Which of 11 crystals that contain molybdenum comes to a formation energy of -0.40 eV/atom, within 0.04 eV/atom, was determined through successive rVV10 calculations in VASP, one candidate per run. The candidates and their mean nearest-neighbour distance, as known from earlier calculations, are set out below.

| candidate | structure | mean nearest-neighbour distance (Å) |
|---|---|---|
| W3MoSe8 | P-6m2 | 2.578 |
| WMo3S8 | P-6m2 | 2.438 |
| Mo2SeS3 | P3m1 | 2.461 |
| MoTe2 | R3m | 2.770 |
| NbVMo2S8 | P-6m2 | 2.440 |
| WMoTe2S2 | P3m1 | 2.563 |
| MoSiGe | I4mm | 2.656 |
| WMoTe4 | Pm | 2.791 |
| ZrMoS4 | P-6m2 | 2.522 |
| ReMoO6 | Amm2 | 1.824 |
| WMoS4 | P-6m2 | 2.440 |

Among crystals that contain molybdenum, a larger mean nearest-neighbour distance has in earlier results mostly gone with a higher formation energy, which served as a guide in choosing the next candidate.

The first candidate is ReMoO6, whose formation energy comes out as -1.87 eV/atom. Since the value falls short of the target, the next candidate is ZrMoS4, whose mean nearest-neighbour distance is larger at 2.522 Å. Its result is -1.14 eV/atom. This is too low, so a crystal with a larger mean nearest-neighbour distance is taken next: WMoTe4, with a mean nearest-neighbour distance of 2.791 Å. It gives -0.08 eV/atom. A straight line through the last two results puts the target at a mean nearest-neighbour distance of about 2.710 Å. Of the remaining candidates, MoSiGe comes closest with 2.656 Å, and it gives -0.16 eV/atom. The result lies above the target, and the search moves to a smaller mean nearest-neighbour distance. For WMoTe2S2 (2.563 Å) the calculation yields -0.42 eV/atom. This crystal is therefore the one that was sought, and the search ended there.